We sought the biaxial strain in the (0001) plane at which the volume per atom of Ta2Fe4O9 (P-3c1) reaches 11.336 Å³ to within 0.020 Å³, using PBE calculations in VASP 6.6.1. Runs are available at -1.5, -0.75, 0, +0.75 and +1.5 % and at no other settings.

The search started at -1.5 %, where the value obtained was 11.081 Å³. It is known that stretching a crystal usually gives it more volume. With the current value too low, the search moved to 0 %, where the result was 11.246 Å³. The last two results, joined by a straight line, point to about +0.82 %. A calculation at the nearest available setting, +0.75 %, gave 11.328 Å³. The result is within the tolerance, and no further runs were needed. In total the search took three runs.